This search looks for the biaxial strain in the (0001) plane that gives LiNbO3 (R3c) a strain normal to the plane of 0.65 %, within 0.10 %. All runs use PET-OMat-S in UPET 0.3.1. The choice is limited to -2, -1, +1 and +2 %. Runs at other settings are not possible.

The search starts at −2 %, which gives 1.26 %.

The value so far is too high. It is known that a crystal that is stretched in a plane usually gets thinner across it. So the next setting is −1 %. It gives 0.64 %. The value is within the tolerance. The target was 0.65 %. Runs made: two runs.